Among 8 crystals of space group I-4m2 that contain phosphorus, a crystal with an effective hole mass of 0.33 mₑ (tolerance 0.01 mₑ) is sought. Each candidate is calculated separately with r2SCAN in VASP. Earlier calculations give the following values of band gap for the candidates.

```
candidate   band gap (eV)
AlGaSbP               0.7
Al3AsP2               1.8
Al4GaAs3P2            1.8
Ga3AsP2               1.7
B3AsP2                1.3
AlB2P3                0.9
In3AsP2               0.7
AlIn2AsP2             1.4
```

For crystals of space group I-4m2 that contain phosphorus, earlier results indicate that band gap and effective hole mass mostly rise together: a larger band gap goes with a larger effective hole mass. This relation is used to select candidates.

Candidate 1: B3AsP2. Calculated effective hole mass: 0.25 mₑ.

Since the value falls short of the target, the search moves to a larger band gap. Al3AsP2, at 1.8 eV, gives 0.33 mₑ.

This is the crystal that was looked for. No further candidates are examined.